Among 9 crystals that contain arsenic, we search for one whose Debye temperature equals 261.20 K to within 6.00 K. Each candidate is calculated in turn with PET-OMat-S in UPET.

The table below lists the mean atomic mass of each candidate, which is already known.

| candidate | structure | mean atomic mass (u) |
|---|---|---|
| AlGa5SbAs5 | Pm | 73 |
| AlB3As2P2 | Fmm2 | 34 |
| Rb5Cd2As3 | I4/mmm | 88 |
| AlGaIn2Sb2As2 | Pmm2 | 90 |
| CsHg4As3 | P4/mmm | 145 |
| In4SbAsP2 | I-42m | 90 |
| Sc3AlGa4As8 | Pm | 65 |
| In6AsP5 | P3m1 | 77 |
| AlInSbAs | Pmm2 | 85 |

Earlier results for crystals that contain arsenic show that those with a higher mean atomic mass mostly have a lower Debye temperature. This trend guides the choice among the candidates.

For In4SbAsP2, the first candidate, the calculated Debye temperature is 237.75 K.

As the value is too low, the next candidate should have a lower mean atomic mass. For AlInSbAs, with 85 u, the calculation gives 251.85 K.

Since the value is too low, we move to a crystal with a lower mean atomic mass, namely In6AsP5 at 77 u. Its result is 278.87 K.

Taken together, the results so far and the rule that guided the search place the wanted crystal at a mean atomic mass between 77 u and 85 u. None of the untried candidates falls in that range, so the search ends here without a match. The closest result came from AlInSbAs, with 251.85 K.